We search 13 crystals of space group Cm for a density of 5.219 g/cm³, allowing 0.090 g/cm³ either way. One candidate at a time, the density is calculated with PET-MAD-S 1.6+D3(BJ) in UPET.

We already know the mean atomic mass of all candidates, as the following table shows.

| candidate | mean atomic mass (u) |
|---|---|
| Ga3In3Te2Se4 | 93.73 |
| HfTi3O8 | 37.51 |
| Zn5HgTe6 | 107.76 |
| Al2B3As3P2 | 37.31 |
| AlGa3As2P2 | 55.99 |
| Ga2In4Se5S | 85.47 |
| BiSb3Te4Se2 | 124.26 |
| Hf2SeS3 | 88.69 |
| WMo3Se7S | 88.05 |
| YScN2 | 40.47 |
| NbReMoS6 | 63.05 |
| In2TeSe | 109.05 |
| Sb6Te4Se4S | 105.93 |

We can use what earlier results tell us about crystals of space group Cm. In these, the ones with a higher mean atomic mass mostly also have a higher density, and this steers the search.

1. The search opens with AlGa3As2P2, whose calculated density is 4.380 g/cm³.
2. The result is below the target. We therefore move to a higher mean atomic mass and try Ga2In4Se5S (85.47 u), which gives 5.250 g/cm³.

So this crystal is the one we were searching for, and we can stop here.